## Screening crystals of three elements by density

Problem: which of 11 crystals of three elements has a density of 5.3 g/cm³, within 0.2 g/cm³? The density is calculated with SevenNet-l3i5 in SevenNet, one candidate at a time. The mean atomic mass is already known for each candidate and is listed below.

```
candidate,mean atomic mass (u)
Zr2TiO6 (C222),36
Ca2InGe (Fmmm),67
Cu3SeS2 (P-6m2),56
MnNiGe (P6_3/mmc),62
TiNbAl4 (Amm2),41
CoNi2Rh (C2/m),70
MnCoB8 (P2/m),20
Ga4Sb3As (Amm2),90
TiCO4 (Pmn2_1),21
ZnPbTe2 (P3m1),132
TlPt2S3 (P-3m1),115
```

Among crystals of three elements, a higher mean atomic mass has mostly gone with a higher density in earlier results. The search uses this as a guide.

1. The search begins with Zr2TiO6, which gives 2.5 g/cm³.
2. To raise the result, Ga4Sb3As is taken next, with a higher mean atomic mass of 90 u. It gives 5.4 g/cm³.

The result is within the tolerance, so this is the crystal that was looked for.